# The biaxial strain in the (001) plane at which GeSnO4 (Cmmm) reaches the wanted minimum direct gap

We looked for the biaxial strain in the (001) plane that brings the minimum direct gap of GeSnO4 (Cmmm) to 0.822 eV, with a tolerance of 0.008 eV, using LDA in GPAW 26.7.0. The structures we used were relaxed beforehand with a different method, PBEsol. The runs were limited to -0.5, 0, +0.5 and +1 %, so no other settings were available to us.

We started at 0 % and got 0.873 eV. This is too high, and one run cannot tell us which way to go, so we tried -0.5 % next. It gives 0.925 eV. The linear estimate from the last two runs is about +0.49 %. We used +0.5 %, the nearest available setting, which gives 0.823 eV. That lies within the tolerance of the target, so no more runs are needed.